Among 10 crystals of three elements, the one with a longitudinal speed of sound of 3.759 km/s, within 0.200 km/s, was sought by calculating one candidate after another with PBEsol in SIESTA.

The following table gathers the volume per atom of the candidates, taken from earlier calculations.

| candidate | structure | volume per atom (Å³) |
|---|---|---|
| Sc2InN3 | P-3m1 | 11.731 |
| CdAsP | I2_12_12_1 | 23.247 |
| In5As2N3 | I-4m2 | 20.334 |
| HfSnS4 | Imma | 22.710 |
| CrWO6 | P4/mmm | 12.735 |
| YGaN2 | P-4m2 | 14.641 |
| LiInSe2 | I-42d | 26.205 |
| AgInTe2 | P-4m2 | 33.664 |
| AlInBi2 | R3m | 35.403 |
| In2AuSn2 | I4mm | 24.140 |

Among crystals of three elements, a larger volume per atom has mostly gone along with a lower longitudinal speed of sound in earlier results, which served as a guide in this search. The search begins with LiInSe2, which gives a longitudinal speed of sound of 3.298 km/s. To raise the value, the search moves to a smaller volume per atom and takes In2AuSn2 (24.140 Å³), which gives 2.715 km/s. The value for In2AuSn2 runs counter to the rule of thumb and moves away from the target, so the volume per atom alone does not settle the matter, and the search continues. Being too low, the result leads to HfSnS4, a candidate with a smaller volume per atom of 22.710 Å³. Its calculation gives 3.867 km/s. This is the crystal the search was looking for, so no further candidates were examined.